At what biaxial strain in its plane does the band gap of ZrHf2S6 (single layer) come to 1.97 eV, within 0.02 eV? Calculations with HSEsol in VASP answer this. The calculations use structures relaxed earlier with PBEsol. Results are available solely for -0.75, 0, +0.75 and +1.5 %.

The first run, at 0 %, gives 1.87 eV. The value is too low, and one run does not show which way to go, so +1.5 % is tried next: 2.08 eV. A linear estimate places the target at about +0.71 %. The run at the nearest setting, +0.75 %, yields 1.98 eV. The result matches the target of 1.97 eV within the tolerance, so the search ends after three runs.